# Searching films that contain platinum for a target maximum atomic spin moment

We look for a crystal with a maximum atomic spin moment of 2.96 μB, give or take 0.09 μB, among 10 films that contain platinum. Each candidate is calculated in turn with PBE in GPAW. The crystal structures had been relaxed with PBEsol before these calculations.

The candidates and their density of states near the Fermi level, as known from earlier calculations, are these:

```
candidate       crystal structure                     film  DOS within 0.2 eV of the Fermi level (states/eV per atom)
Ti2Co3Pt(110)                   –  12 Å, Pt at the surface                                                      0.809
Ni2AuPt(110)                    –   8 Å, Au at the surface                                                      1.392
NiPdPt3(100)                    –   8 Å, Ni at the surface                                                      1.705
Fe6AuPt(111)                    –   8 Å, Au at the surface                                                      1.092
FeNiPt2(110)                    –   8 Å, Ni at the surface                                                      0.848
NiPt(110)                       –   8 Å, Pt at the surface                                                      1.597
Co2PtRh(001)                    –   9 Å, Rh at the surface                                                      1.170
CrPtTe2(11-20)              P-3m1                    8.4 Å                                                      0.703
Fe3NiPt(001)                    –  13 Å, Pt at the surface                                                      0.845
V2PtIr(110)                     –   8 Å, Pt at the surface                                                      1.256
```

In films that contain platinum, as earlier results show, the maximum atomic spin moment mostly decreases as the density of states near the Fermi level becomes higher. This served as our guide in the search.

The first candidate is Ti2Co3Pt(110), and its maximum atomic spin moment comes out as 1.33 μB.

To bring the value up, we take CrPtTe2(11-20), which has a lower density of states near the Fermi level (0.703 states/eV per atom). This gives 2.91 μB.

That matches the target of 2.96 μB, and the search stops after two runs.